This entry documents a search for the pressure at which BN (wurtzite) attains a minimum direct gap of 8.332 eV (tolerance 0.005 eV), using PBE in ABINIT 10.8.3. Calculations are available only at the following settings: 0, 2, 4 and 8 GPa.

At 8 GPa, the initial calculation yields 8.408 eV.

The search began at the end of the range of settings. That result exceeded the target, which leaves settings in only one direction. Accordingly, 2 GPa followed, with a result of 8.332 eV.

This is within the tolerance, and the search ends here.